This search asks at which share of Zr replaced by Ta ZrC (rock salt) reaches a lattice parameter a of 4.4732 Å, within 0.0100 Å. GPAW 26.7.0 with PBE supplies the values. Only the settings 0, 25, 50, 75 and 100 % are available for a run, and the search stays within them.

The search begins at 75 %, which gives 4.5264 Å. This is too high, and a single run does not show which way to go. A second run at 100 % gives 4.4790 Å. The result falls within the tolerance, which completes the search.